Among 11 crystals that contain oxygen, one is to be found whose maximum lasting d-shell moment equals 4.5 μB within a tolerance of 0.2 μB. The candidates are calculated one after another, with PBEsol+DMFT in w2dynamics 1.1.5 on the bands of Quantum ESPRESSO 7.5. The crystal structures had been relaxed with r2SCAN before these calculations were made. The calculations assume a paramagnet at 600 K. Earlier calculations provide the maximum instantaneous d-shell moment for every candidate, as given in the following table.

| candidate | structure | max. instantaneous moment of a d shell (μB) |
|---|---|---|
| Ca3HfCrO7 | I4mm | 2.321 |
| ZrFe2PbO6 | R32 | 4.702 |
| Ta2PdO6 | Cmmm | 1.681 |
| CrWAsO | P4/nmm | 3.626 |
| Sr2TaFeO6 | P4/mmm | 4.637 |
| Mn3TeO6 | R-3 | 4.869 |
| SrCu2O3 | Cmmm | 0.921 |
| Ti4CO | I4_1md | 1.592 |
| La2NiO4 | I4/mmm | 1.880 |
| MnPtO2 | R-3m | 3.992 |
| Ta2NiO6 | P4_2/mnm | 1.901 |

The selection is guided by earlier results for crystals that contain oxygen, in which a larger maximum instantaneous d-shell moment mostly accompanies a larger maximum lasting d-shell moment.

1. CrWAsO is calculated first. The result is 3.5 μB.
2. Since the result falls short of the target, the next candidate should have a larger maximum instantaneous d-shell moment. Sr2TaFeO6 is chosen (4.637 μB), and 4.6 μB is obtained.

The value of 4.6 μB for Sr2TaFeO6 is close enough to the target, so no further candidates are calculated.